Controlling the strain normal to the plane of SiO2 (Ama2) through the biaxial strain in the (100) plane

We searched for the biaxial strain in the (100) plane that brought the strain normal to the plane of SiO2 (Ama2) to -0.092 %, within 0.010 %, using PBEsol calculations performed with VASP 6.6.1. The grid of settings comprised -2, -1, +1 and +2 % only.

The initial setting was -2 %, giving 0.307 %. The run so far had given a value that was too high. The next setting, -1 %, was taken on the side indicated because a crystal that is stretched in a plane usually gets thinner across it. It yielded 0.125 %. A linear estimate from the last two runs placed the target near +0.2 %, so the next run was made at +1 %, the closest available setting. It gave -0.099 %. The result met the target of -0.092 % within the tolerance, so no further runs were made.